Which of 15 crystals that contain vanadium has a mean nearest-neighbour distance of 1.9783 Å, to within 0.0300 Å? The mean nearest-neighbour distance is calculated with PBE in SIESTA, one candidate at a time. Below are the candidates and their already known mean atomic mass.

| candidate | mean atomic mass (u) |
|---|---|
| NbVO4 (Pbcn) | 35 |
| Nb3V2CN4 (Immm) | 45 |
| V2ZnO4 (I4_1/amd) | 33 |
| NbVO5 (Cm) | 32 |
| Nb2V3Mo3 (Pmm2) | 78 |
| TaVN (P4/nmm) | 82 |
| NbVO4 (Pc) | 35 |
| TiVO4 (P-42_1m) | 27 |
| VMn3O8 (C2/m) | 29 |
| Ti3VSi4 (Pm) | 38 |
| Rb2KVF6 (Fm-3m) | 37 |
| NaVS2 (R-3m) | 35 |
| HfVRe (Imma) | 139 |
| VW2MoSi8 (P-1) | 62 |
| V4ZnC3 (P6_3/mmc) | 38 |

For crystals that contain vanadium, earlier results link a higher mean atomic mass with a larger mean nearest-neighbour distance in most cases. That trend steers the choice of candidate. The first candidate is VMn3O8, with a mean nearest-neighbour distance of 1.8912 Å. That is too low, so next comes a crystal with a higher mean atomic mass: Rb2KVF6, at 37 u. It gives 2.2560 Å. A straight line through the two latest results meets the target at a mean atomic mass of about 31 u. NbVO5 (32 u) is the nearest still untried, and it gives 1.7764 Å. Too low. The next candidate should have a higher mean atomic mass, so NbVO4 (Pbcn) (35 u) is tried. It gives 1.9785 Å. The answer is NbVO4 (Pbcn), at 1.9785 Å. Four runs were needed.